Setting the uniaxial stress of Te (P3_221) through the choice of strain along [1-100] under uniaxial stress

Calculations with PBE+D3(BJ) in Quantum ESPRESSO 7.5 determine at which strain along [1-100] under uniaxial stress the uniaxial stress of Te (P3_221) reaches -0.149 GPa within 0.030 GPa. Calculations are available only at -1, -0.5, +0.5 and +1 %.

The calculation at -1 % comes first and gives -0.354 GPa. The value so far is too low. Since more stretching needs more tensile stress, the next setting is +0.5 %, which gives 0.166 GPa. A straight line through the last two runs reaches the target at about -0.41 %. The nearest available setting, -0.5 %, gives -0.170 GPa. This lies within tolerance, so the search stops after three runs.